The task: find the pressure that gives Bi2TeO2 (R3m) a change in volume per atom of −7.22 %, within 0.40 %. We use optB88-vdW in CP2K 2026.2. Only the settings 2, 4, 6 and 8 GPa are available for a run, and the search stays within them.

Starting at 2 GPa, we find −4.14 %.

The search starts at the end of the available range, but the value there is too high. As a result, every remaining candidate lies on one side, and 6 GPa comes next. It yields −9.50 %.

A linear estimate from the last two runs puts the target near 4.3 GPa. We run the nearest available setting, 4 GPa, and obtain −6.99 %.

That is close enough to the target of −7.22 %, and the search ends here.